# A crystal with the wanted Young's modulus among crystals that contain niobium

Using UPET with PET-OMat-S, I went through 11 crystals that contain niobium one at a time to find one with a Young's modulus of 214.07 GPa, within 10.00 GPa.

Here is the formation energy for each candidate, taken from earlier calculations.

```
candidate,structure,formation energy (eV/atom)
HfNb2C3,Immm,-0.70
TaNb3Mo2,P-3m1,-0.05
NbPtIrMo5,Pmm2,-0.16
NbB2,P6/mmm,-0.69
Ti4Nb4C5,Cm,-0.67
Nb5Mn5Si6,P31m,-0.42
Nb8AlNi2Si,P422,-0.26
ZrNbCu2,Amm2,0.03
HfTi3NbN5,I4mm,-1.61
Ti3Ta2NbC6,C2/m,-0.79
Ta3Nb3C5N,C2,-0.34
```

Past results on crystals that contain niobium point one way. A higher formation energy usually comes with a lower Young's modulus, and that helps decide what to try.

First candidate: Ti3Ta2NbC6. Its Young's modulus comes out at 440.57 GPa. That's too high, so next is a crystal with a higher formation energy: TaNb3Mo2, at −0.05 eV/atom. It gives 87.98 GPa. The last two results, joined by a straight line, point to a formation energy of about −0.31 eV/atom. Among the candidates left, Ta3Nb3C5N is nearest, with −0.34 eV/atom, and gives 347.61 GPa. A straight line through the last two results puts the target at a formation energy of about −0.19 eV/atom. Among the remaining candidates, NbPtIrMo5 comes nearest, at −0.16 eV/atom. It gives 204.34 GPa. This crystal fits the target of 214.07 GPa. The search ends here.